Screening of crystals of space group P6_3/mmc for a wanted elastic constant C44

The search concerns 15 crystals of space group P6_3/mmc, of which one with an elastic constant C44 of 56.0 GPa (within 3.0 GPa) is wanted. Each elastic constant C44 is calculated separately with SevenNet-l3i5 in SevenNet. Values of the volume per atom, obtained in earlier calculations, are given for each candidate in the following table.

```
candidate  volume per atom (Å³)
Hf2VRe3                   17.17
PdPtSi                    14.62
Zn2Al2O5                  10.57
ScZn4InO7                 12.86
NaBeAs                    19.13
Zr4AlN3                   14.49
Ti3AlN2                   11.99
GaRu3                     14.10
Ta2Al3Rh                  15.57
Ti3InN2                   12.80
NiPtSi                    12.81
LiBiO2                    17.51
Ti3GaN2                   11.90
Zn2AlInO5                 11.85
NaCuAs                    20.73
```

Earlier results for crystals of space group P6_3/mmc show that a larger volume per atom mostly goes with a lower elastic constant C44. This is used to guide the choice.

1. The search starts with NiPtSi, giving 45.1 GPa.
2. The value lies below the target. The next candidate, Zn2AlInO5, has a smaller volume per atom (11.85 Å³) and yields 47.4 GPa.
3. This is too low, so a crystal with a smaller volume per atom is taken next: Zn2Al2O5, with 10.57 Å³. It gives 53.7 GPa.

With this result, the search is concluded. This crystal meets the target.